The volume per atom of CsAgF3 (I4/mcm) should come to 18.03 Å³ (tolerance 0.03 Å³). The biaxial strain in the (001) plane is varied, and each setting is calculated with r2SCAN in VASP 6.6.1. Runs can be done only at 0, +0.8, +1.6 and +2.4 %.

At 0 % the result is 17.50 Å³.

So far the value is too low. Known from physics: stretching a crystal usually gives it more volume. Next run uses +0.8 % and gives 17.66 Å³.

A straight line through the last two runs reaches the target at about +2.65 %. The nearest available setting is +2.4 %, which gives 18.03 Å³.

This meets the target of 18.03 Å³. Search ends.